### Target mean nearest-neighbour distance of In4SbAsP2 (Pm): scan over share of In replaced by Al

Calculations with PET-OMAD-S in UPET 0.3.1 were used to find the share of In replaced by Al giving In4SbAsP2 (Pm) a mean nearest-neighbour distance of 2.4170 Å, within 0.0030 Å. The set of settings was fixed in advance at 0, 25, 62.5, 87.5 and 100 %, so runs could be made at these values only.

The search began at 62.5 %, which gave 2.4554 Å.

The result exceeded the target, but a single run gave no direction. A second run at 100 % gave 2.4176 Å.

This was within the tolerance, and the search ended after two runs.